The goal is a crystal with a volume per atom of 21.607 Å³, within 0.400 Å³, from a pool of 12 crystals of space group P4/mmm that contain sulfur. Calculations with PBE, run in GPAW, check the candidates one by one. What is known in advance is the mean atomic mass of each candidate, given in the following table.

| candidate | mean atomic mass (u) |
|---|---|
| La2AlFeS6 | 55 |
| Cd2SeS | 84 |
| ZrTi2PbS6 | 59 |
| BaTi2SnS6 | 54 |
| CdSnS2 | 74 |
| Hf2H4SeS | 59 |
| Hf2SeSCl4 | 76 |
| GePbSeS | 98 |
| Pb4Se3S | 137 |
| LiBiS2 | 70 |
| AlTlSeS | 86 |
| Ga2TeS | 75 |

Earlier results for crystals of space group P4/mmm that contain sulfur show that those with a higher mean atomic mass mostly have a larger volume per atom. This guides the choice of the next candidate.

1. The first candidate is Cd2SeS, with a volume per atom of 22.096 Å³.
2. That is too high, so the next candidate should have a lower mean atomic mass: Hf2SeSCl4, at 76 u. It gives 31.845 Å³.
3. The value for Hf2SeSCl4 moves the wrong way, showing that more than mean atomic mass matters. The search carries on. Since the result is too high, the search turns to BaTi2SnS6, whose mean atomic mass is lower at 54 u. Its result is 21.986 Å³.

That is close enough to the target to end the search, after three runs, with this crystal.